Which of 10 crystals that contain magnesium has an elastic constant C44 of 14.40 GPa, within 2.00 GPa? The elastic constant C44 is calculated with SevenNet-0 in SevenNet, one candidate at a time. Values of the formation energy from earlier calculations are given below for all candidates.

| candidate | formation energy (eV/atom) |
|---|---|
| Mg2GaPt (F-43m) | −0.54 |
| Mg3Cd3Se2S4 (P3m1) | −0.97 |
| Mg2Sc3GaO8 (R-3m) | −3.01 |
| MgTiO3 (R3c) | −2.97 |
| Mg5Cd2O7 (I4/mmm) | −2.15 |
| MgZnSeS (P3m1) | −1.03 |
| Mg2Sb (antifluorite) | −0.25 |
| Mg2Zn3O5 (R3m) | −1.94 |
| Mg2TiSiO6 (R3) | −2.83 |
| MgCdSn2O6 (R3) | −1.77 |

Previous results for crystals that contain magnesium relate the two properties. Those with a higher formation energy mostly have a lower elastic constant C44, and this directs the choice.

The search starts with MgCdSn2O6, which gives 40.35 GPa.

To bring the value down, a candidate with a higher formation energy is taken: Mg2GaPt, at −0.54 eV/atom. The result is 29.63 GPa.

This is too high, so a crystal with a higher formation energy is next: Mg2Sb, with −0.25 eV/atom. It gives 11.33 GPa.

No crystal was found. The formation energy sought lies between −0.54 eV/atom and −0.25 eV/atom, according to the results obtained and the rule that directed the search. There is no untried candidate within these bounds. Of the crystals computed in three runs, Mg2Sb came closest, with 11.33 GPa.